**Determination of the share of Br replaced by Cl that gives Cd3Br4F2 (I4/mmm) a specified formation energy**

The objective is a formation energy of −1.59 eV/atom for Cd3Br4F2 (I4/mmm), to within 0.01 eV/atom, by adjusting the share of Br replaced by Cl. Each run is a PET-MAD-S 1.6 calculation in UPET. Calculations are available only at the following settings: 0, 25, 50, 75 and 100 %.

The starting point is 0 %. The result there is −1.44 eV/atom. The opening run was placed at the end of the range and returned a value above the target. This leaves candidate settings on one side only. The run at 50 % follows and yields −1.52 eV/atom.

Using a linear estimate from the last two runs, the target lies at about 94 %. The nearest available setting, 100 %, gives −1.59 eV/atom. This meets the tolerance, and the search is complete after three runs.

A summary of the runs, arranged in the order in which they were made, is given in the following table.

| share replaced (%) | formation energy (eV/atom) |
|---|---|
| 0 | −1.44 |
| 50 | −1.52 |
| 100 | −1.59 |